The question was what share of Cl replaced by I brings the volume per atom of KCl (rock salt) to 30.41 Å³, give or take 0.60 Å³. I searched for the answer with PBEsol in Quantum ESPRESSO. I can't choose the setting freely. The runs can be done at 0, 25, 50, 75 and 100 % and at no other values.

I started at 25 % and got 33.93 Å³.
That is too high, and from one run I couldn't tell which way to go, so I tried 50 % next. It gave 37.21 Å³.
This made things worse, so I went the other way, to 0 %, and found 30.12 Å³.
This meets the target of 30.41 Å³ within the tolerance, and I ended the search after three runs.